**Biaxial strain in the (10-10) plane as a control on the mean nearest-neighbour distance of Mg (hcp)**

This section traces a search for the biaxial strain in the (10-10) plane at which the mean nearest-neighbour distance of Mg (hcp) equals 3.153 Å, within 0.002 Å, based on PBE+rVV10L calculations performed in VASP. Calculations are available only at the following settings: 0, +1.5, +3 and +4.5 %.

At 0 %, the initial run returns 3.168 Å. With the extreme setting already giving too high a value, the search can only proceed in one direction. The next run therefore uses +3 %, and the value it gives is 3.149 Å.

Because the target falls between the results at 0 % and +3 %, the next choice is +1.5 %, lying in between, which returns 3.160 Å. The settings +1.5 % and +3 % are neighbours in the available range, and the target of 3.153 Å lies between their results, yet neither result falls within the tolerance. The closest is +3 %, with 3.149 Å. A straight line between the two results would reach the target at about +2.5 %.

The table below lists every run described above, in the order in which it was carried out.

| strain (%) | mean nearest-neighbour distance (Å) |
|---|---|
| 0 | 3.168 |
| 3 | 3.149 |
| 1.5 | 3.160 |